Goal: a longitudinal speed of sound of 6.331 km/s, within 0.100 km/s, among 14 crystals of four elements. Candidates are run singly with PET-MAD-S 1.6 in UPET. Known mean atomic mass for all candidates is listed below.

```
candidate    structure  mean atomic mass (u)
Hf2Ti2SeS7          Cm                 63.01
Hf3TiAl2C2       P-6m2                 82.67
BaLaAuSi3         Amm2                 92.91
SrZr2PbS6         Pmm2                 66.96
AlGaIn2Sb4         R3m                101.67
Al2GaAuSb4          Cm                100.96
Zn5TeSe2S2       I-4m2                 67.66
HfTl2As2S6         P-3                 84.50
AlW6SiC4         P-6m2                100.51
Zr4Hf3C2N5        I4mm                 71.03
ZrTi3Si4Ge4         C2                 53.14
Ca3Ag3BiP2         P-6                 79.42
GaIn2SbAs2       I-4m2                 95.16
Al6In2As5N3         Pm                 50.51
```

The choice is guided by earlier results for crystals of four elements: where the mean atomic mass is higher, the longitudinal speed of sound is mostly lower. Candidate one, AlW6SiC4, yields 5.454 km/s. The result is below target. Next is Hf3TiAl2C2, with a lower mean atomic mass of 82.67 u, giving 5.706 km/s. To raise the value, Zr4Hf3C2N5 (mean atomic mass 71.03 u, so lower) is tried: 6.426 km/s. The result lies within the tolerance, so the search stops at this crystal.